### Which of the crystals with the wurtzite structure meets a bulk modulus target

The search covers 10 crystals with the wurtzite structure. Sought: a bulk modulus of 162 GPa within 7 GPa, calculated with rev-vdW-DF2 in VASP, one candidate per run. Mean nearest-neighbour distance of each candidate, from earlier calculations:

| candidate | mean nearest-neighbour distance (Å) |
|---|---|
| AlSb | 2.68 |
| InN | 2.17 |
| AlN | 1.90 |
| CdO | 2.21 |
| BN | 1.56 |
| CdTe | 2.84 |
| SiC | 1.89 |
| ZnO | 1.99 |
| CdSe | 2.66 |
| BP | 1.96 |

Guide for the search: in crystals with the wurtzite structure, earlier results pair a larger mean nearest-neighbour distance mostly with a lower bulk modulus.

First run on InN: 127 GPa. A smaller mean nearest-neighbour distance should raise the result. Candidate ZnO (1.99 Å) gives 137 GPa. Being below the target, this result points to a crystal with a smaller mean nearest-neighbour distance. SiC, whose mean nearest-neighbour distance is 1.89 Å, gives 216 GPa. A linear estimate through the last two points gives a mean nearest-neighbour distance of about 1.96 Å. Candidate BP (1.96 Å) is nearest and gives 165 GPa. That matches the target within tolerance. The search ends with this crystal.